**Adjusting the biaxial strain in the (0001) plane to obtain a chosen mean nearest-neighbour distance for CdCl2 (R-3m)**

At which biaxial strain in the (0001) plane does the mean nearest-neighbour distance of CdCl2 (R-3m) come to 2.6594 Å, within 0.0010 Å? This is determined here by calculations with PET-OMat-S+D3(BJ), carried out in UPET. Runs can be performed at -1.5, -0.75, 0, +0.75 and +1.5 %, and at no settings in between.

A first calculation at 0 % returns 2.6559 Å.

At this point the result is too low. It is known that stretching a crystal usually moves its atoms apart. This points the search toward +0.75 %, where the value is 2.6617 Å.

Both neighbouring settings, 0 % and +0.75 %, miss the tolerance, although the target of 2.6594 Å lies between their results. The search therefore reports +0.75 % as the closest, with 2.6617 Å. Interpolating linearly between the two results gives an estimate of about +0.45 %.